Among 11 crystals that contain tungsten, we looked for a crystal whose density of states near the Fermi level came to 0.25 states/eV per atom, to within 0.02 states/eV per atom, running r2SCAN in the unnamed code for one candidate at a time. All the crystal structures had been relaxed beforehand with PBEsol, and those were the structures the calculations used.

The mean atomic mass of every candidate was already known and was listed as follows.

| candidate | structure | mean atomic mass (u) |
|---|---|---|
| Ta2WCN2 | Amm2 | 98 |
| TaWMo | Fmm2 | 154 |
| TaWO4 | Cmmm | 71 |
| Ti2WMoSi4 | Pmm2 | 61 |
| CrW2MoN4 | Cm | 71 |
| WSiC2 | R3m | 59 |
| VWO4 | Cmmm | 50 |
| PtW | R-3m | 189 |
| ZrHfWMo3 | R3m | 124 |
| Ta2W3CN4 | Amm2 | 98 |
| Ta2WMoN4 | Cm | 87 |

For crystals that contain tungsten, earlier results suggested that when the mean atomic mass was higher, the density of states near the Fermi level was mostly higher too. That steered the choice.

The search began with CrW2MoN4, at 0.44 states/eV per atom. Since the result was above the target, we moved to a lower mean atomic mass and took VWO4 (50 u), which gave 0.25 states/eV per atom. This was the crystal we wanted, so we stopped there.